**Finding the strain along [010] under uniaxial stress that gives Mg3ZnO4 (Cmmm) a chosen maximum zone-centre phonon frequency without LO shift**

At what strain along [010] under uniaxial stress does the maximum zone-centre phonon frequency without LO shift of Mg3ZnO4 (Cmmm) reach 560 cm⁻¹, to within 1 cm⁻¹? We answer this with calculations using PET-OMat-S in UPET 0.3.1. The runs are restricted to -2.4, -1.6, -0.8 and 0 %, and no other settings can be used.

A first run at 0 % yields 546 cm⁻¹. At the extreme setting the value is too low. With no setting further out to try, the search has to continue on the opposite side, and -0.8 % is the next candidate. Its result is 550 cm⁻¹. A linear estimate from the last two runs puts the target at about -2.80 %. The nearest setting we can use is -2.4 %, giving 560 cm⁻¹. That is within the tolerance, so the search finishes after three runs.